## A target volume per atom for BaTiO3 (cubic perovskite) and the biaxial strain in the (001) plane that yields it

At which biaxial strain in the (001) plane does the volume per atom of BaTiO3 (cubic perovskite) reach 12.336 Å³, within 0.030 Å³? We answer this with calculations using PBEsol in Quantum ESPRESSO. Only a fixed set of settings is available. These are -4.5, -3, -1.5 and 0 %.

The first setting tried is 0 %. It yields 12.595 Å³. So far the result is too high. Since stretching a crystal usually gives it more volume, we move to -1.5 %. The result is 12.355 Å³. The result agrees with 12.336 Å³ within the tolerance. The search ends after two runs.